The biaxial strain in the plane normal to [111] is sought at which the pressure of BAs (zinc blende) reaches 4.8 GPa, within 0.5 GPa. This is answered by calculations with LDA in the unnamed plane-wave code. The runs are limited to -2.5, -2.08, -1.67, -1.25, -0.42, +0.42, +0.83, +1.67, +2.08 and +2.5 %.

The search is started at +2.08 %. The result is -4.9 GPa. -1.25 % is chosen next. The reason is that the current value is too low and stretching a crystal lowers the pressure in it. The run at -1.25 % gives 3.4 GPa. By a linear estimate, about -1.81 % is needed. This is rounded to -1.67 %. There, 4.6 GPa is obtained. The target of 4.8 GPa is therefore reached within the tolerance. The search stops here.